A formation energy of −0.55 eV/atom, within 0.10 eV/atom, is sought among 14 crystals of space group Fm-3m. For this purpose, the candidates are calculated individually with VASP 6.6.1 at the RPA@r2SCAN level. Prior to these calculations, all structures had been relaxed with r2SCAN. The mean atomic mass of each candidate is already known and is listed in the following table.

```
candidate,mean atomic mass (u)
Ca2TaAlO6,38
HfVF6,43
HfTaIr6,189
Sr2TaAlO6,48
Ta3Nb,159
Al7Pt,48
Mg2TaAlO6,35
Ba2TiSnO6,54
Pd3Sn,109
Au3Sn,177
Ca2SiGeO6,28
InAu3,176
VCr3,52
Sr2SiGeO6,37
```

For crystals of space group Fm-3m, a higher mean atomic mass has been found in earlier results to go mostly with a higher formation energy, and the selection was guided accordingly. The first candidate is Ca2SiGeO6, for which a formation energy of −2.79 eV/atom is obtained. Since the value is too low, the search moves to a higher mean atomic mass. For Pd3Sn, with 109 u, −0.55 eV/atom is obtained. As this value lies within the tolerance of the target, the search among the crystals was concluded with this candidate.